## Searching crystals that contain scandium for a wanted band gap

We search 10 crystals that contain scandium for a band gap of 2.7 eV. The tolerance is 0.2 eV. Candidates are calculated one at a time with rSCAN in VASP. These calculations use structures that were relaxed with PBE. The mean atomic mass is available for all candidates:

```
candidate                 mean atomic mass (u)
La2ScFeO6 (R-3)                          47.46
ScAgSe2 (P4/mmm)                         77.69
ScHf2Nb (Pmm2)                          123.71
ScFeBi2O6 (R3)                           61.48
YScO3 (cubic perovskite)                 36.37
LaScAl2O6 (Imm2)                         33.38
ScAlO3 (P3m1)                            23.99
LaScO3 (P3m1)                            46.37
ScGaInN3 (I4mm)                          45.25
Sc2AlGaO6 (Cm)                           28.26
```

Earlier results on crystals that contain scandium help here. Where the mean atomic mass is higher, the band gap is mostly smaller. The next candidate is chosen on this basis.

The first candidate is Sc2AlGaO6. Its band gap comes out as 3.3 eV. The last result is too high. So the next candidate has a higher mean atomic mass: YScO3, at 36.37 u. It gives 2.8 eV. The target was 2.7 eV. This crystal meets it, so the search stops here.